## Crystals of space group Cmmm: locating a target maximum zone-centre phonon frequency without LO shift

Exercise: which of 12 crystals of space group Cmmm has a maximum zone-centre phonon frequency without LO shift of 794.1 cm⁻¹, within 10.0 cm⁻¹? The maximum zone-centre phonon frequency without LO shift is calculated one candidate at a time with CHGNet 0.3.0 in the chgnet package. From earlier calculations, the candidates have the following volume per atom:

```
candidate  volume per atom (Å³)
Sc3AlN4                  10.747
HfTi2TaO8                11.608
NbW                      17.100
HfTi2MoO8                11.564
HfTi2NbO8                11.624
TaSbO4                   13.892
Re2MoO9                  15.102
SiGeO4                    8.856
SrCd2O3                  16.824
TaNbO4                   12.169
HfTi2VO8                 11.093
SnSiO4                   10.152
```

Among crystals of space group Cmmm, a larger volume per atom mostly goes with a lower maximum zone-centre phonon frequency without LO shift, according to earlier results. The search uses this rule.

A first calculation, for Re2MoO9, yields a maximum zone-centre phonon frequency without LO shift of 727.2 cm⁻¹. This is too low, so a crystal with a smaller volume per atom is tried next: TaNbO4, whose volume per atom is 12.169 Å³. It gives 473.2 cm⁻¹. Contrary to the expected trend, TaNbO4 lies further from the target. The volume per atom alone does not decide the outcome, and we proceed. With the result too low, I turned to SiGeO4, which has a smaller volume per atom (8.856 Å³), and obtained 816.3 cm⁻¹. The value exceeds the target, so the choice moves to a larger volume per atom. SnSiO4 (10.152 Å³) gives 793.7 cm⁻¹. This crystal is the one sought, and the search ends.